Among 13 crystals of three elements, one with a maximum zone-centre phonon frequency without LO shift of 315 cm⁻¹ (tolerance 6 cm⁻¹) is sought. Each candidate is calculated in turn with PET-OMat-S+D3(BJ) in UPET. Each candidate's volume per atom, taken from earlier calculations, is listed below.

\begin{tabular}{lrr}
\hline
candidate & structure & volume per atom (Å³) \\
\hline
TiPBr & P3m1 & 20.80 \\
Ga4In3P7 & R3m & 22.45 \\
ZrPt3S8 & P-3m1 & 19.16 \\
In2SeS & P-6m2 & 27.86 \\
Sc6Te7Se2 & C2/m & 27.68 \\
Bi2TeS2 & R-3m & 28.02 \\
LiAgCl2 & R3m & 22.63 \\
GaInS2 & P6\_3mc & 23.83 \\
TaBiBr8 & P2/m & 32.05 \\
WMo3S8 & Pmm2 & 17.53 \\
In4Te3S3 & Cm & 27.17 \\
CsPt2Te3 & R-3m & 32.07 \\
In5SbP4 & R3m & 27.26 \\
\hline
\end{tabular}

For crystals of three elements, earlier results link a larger volume per atom mostly to a lower maximum zone-centre phonon frequency without LO shift. The next candidate is picked accordingly.

The first candidate is TaBiBr8, with a maximum zone-centre phonon frequency without LO shift of 249 cm⁻¹.

Too low. Next is Bi2TeS2, whose volume per atom is smaller (28.02 Å³). Result: 221 cm⁻¹.

Bi2TeS2 moves away from the target, so volume per atom is not the only factor. Continuing. To bring the result up, we take a crystal with a smaller volume per atom, namely Ga4In3P7 at 22.45 Å³. Its result is 377 cm⁻¹.

A linear estimate places the target near a volume per atom of 24.66 Å³. Of the remaining candidates, GaInS2 (23.83 Å³) is closest and yields 318 cm⁻¹.

This crystal is therefore the answer, found after four runs.